Search among 11 films that contain silicon for an electron affinity of 3.81 eV, within 0.06 eV. Each electron affinity is calculated separately, with LDA in SIESTA 5.4.2. Structures: relaxed first with PBEsol, a separate method.

We start from known values. Earlier calculations give the following band gap for the candidates:

```
candidate	crystal structure	film	band gap (eV)
Si7S2O12(0001)	–	13 Å, S at the surface	2.84
ZnSiN2(010)	Pna2_1	6.2 Å	2.62
Mg2SiSnN4(100)	I-4	11.8 Å	0.20
SiSn(010)	Amm2	16.9 Å, H-capped	0.72
Si2CN4(100)	Aea2	13.8 Å	3.59
SiGe3(10-10)	P6_3mc	13.7 Å, H-capped	0.61
MgSiP2(010)	Pna2_1	4.0 Å	1.62
Si3SnC4(11-20)	P3m1	6.4 Å	0.70
Mg3BeSi2(111)	–	15 Å, Be at the surface	0.24
Si3Ge2Sn(11-20)	P3m1	8.0 Å, H-capped	1.12
HfSiC2(11-20)	R3m	8.2 Å	0.70
```

Among films that contain silicon, earlier results link the two properties. When the band gap is larger, the electron affinity is mostly smaller. The choice follows this.

The search begins with Si3Ge2Sn(11-20), whose electron affinity is 3.52 eV.

The value falls short. The choice moves to a smaller band gap: Si3SnC4(11-20), at 0.70 eV. It gives 4.69 eV.

From the last two results, a straight line gives a band gap of about 1.02 eV. The candidate SiSn(010), at 0.72 eV, is nearest. It gives 3.75 eV.

The result is within the tolerance. The search ends with this crystal.